## The thickness of a film with (100) faces at which BeO (P4_2/mnm) reaches a target surface energy

At which thickness of a film with (100) faces does the surface energy of BeO (P4_2/mnm) come to 0.809 J/m², within 0.002 J/m²? I answered this with calculations using PBE in VASP 6.6.1. Only 4.6, 7, 9.3 and 11.6 Å can be used as settings.

The first run, at 7 Å, gives 0.773 J/m². The value is too low. Since one run alone does not indicate the direction, I tried 11.6 Å next and obtained 0.810 J/m². The value is within the tolerance, so the search was complete after two runs.